Which of 11 crystals that contain fluorine has a density of 3.86 g/cm³, within 0.07 g/cm³? To find out, we run PBEsol calculations in the unnamed plane-wave code, one candidate per run.

The table gives the mean atomic mass for all the candidates, known beforehand.

| candidate | mean atomic mass (u) |
|---|---|
| HgF2 (fluorite) | 80 |
| CaMnF6 (R-3) | 26 |
| WOF4 (I4) | 46 |
| MnZnF6 (R-3) | 29 |
| CsSrF3 (cubic perovskite) | 56 |
| NaF (rock salt) | 21 |
| KNiF3 (cubic perovskite) | 31 |
| NaF (CsCl type) | 21 |
| LiF (P3m1) | 13 |
| ScOF (P2_1/c) | 27 |
| Na2AgSbF6 (I4/m) | 39 |

Because earlier results for crystals that contain fluorine show a higher mean atomic mass mostly paired with a higher density, the mean atomic mass guides which candidate to try.

The first candidate is KNiF3, and it gives 4.01 g/cm³.

That is too high, so a crystal with a lower mean atomic mass comes next: MnZnF6, with a mean atomic mass of 29 u. It gives 4.07 g/cm³.

So MnZnF6 is a step the wrong way, which tells us there's more to this than the mean atomic mass. Because the last result is too high, CaMnF6 was taken next, as its mean atomic mass of 26 u is lower, and the calculation gives 2.97 g/cm³.

The result lies below the target. The next candidate therefore has a higher mean atomic mass, namely ScOF at 27 u, and gives 3.92 g/cm³.

So this is the crystal we were looking for.